For Cs2TlBiBr6 (Fm-3m), the aim is a mean nearest-neighbour distance of 3.102 Å, within 0.002 Å. The biaxial strain in the (001) plane is varied, and each setting is calculated with SevenNet-l3i5+D3(BJ) in SevenNet. Calculations are available only at -2.25, -1.5, -0.75 and 0 %.

The initial run is made at 0 % and gives 3.148 Å.

So far the value is too high. The relevant fact is that stretching a crystal usually moves its atoms apart. Accordingly, -0.75 % is tried next. Its result is 3.133 Å.

Fitting a straight line through the last two runs suggests about -2.30 %. At -2.25 %, the nearest available setting, the value is 3.103 Å.

The target of 3.102 Å is thus met within the tolerance. The search ends after three runs.